Tuning the volume per atom of ZrPbS (P4/nmm) by biaxial strain in the (001) plane

At which biaxial strain in the (001) plane does the volume per atom of ZrPbS (P4/nmm) reach 19.92 Å³, within 0.07 Å³? PBEsol calculations in VASP 6.6.1 are used to find out. Runs are restricted to -4.5, -3, -1.5 and 0 %, with no intermediate settings possible.

The search begins at 0 %, with a result of 21.43 Å³. The search moves to -1.5 %, because the value is too high and stretching a crystal usually gives it more volume. The result there is 20.94 Å³.

A linear estimate from the last two points gives about -4.6 %. The closest setting available, -4.5 %, gives 19.96 Å³. That matches the target of 19.92 Å³ within the tolerance, and the search stops here.